**Density of Al2InFe3Co6 (Immm) as a function of biaxial strain in the (001) plane**

The goal is a density of 8.19 g/cm³ for Al2InFe3Co6 (Immm), within 0.02 g/cm³. The setting varied is the biaxial strain in the (001) plane. Calculations use PBEsol in VASP. Only the settings -3.6, -2.4, -1.2 and 0 % are available for runs.

A first calculation is made at -1.2 %. It returns 8.32 g/cm³.

The value so far is too high. Since stretching a crystal usually lowers its density, the next setting is taken from the side this points to. That setting is 0 %. It gives 8.18 g/cm³.

The result is close enough to the target. The search finishes after two runs.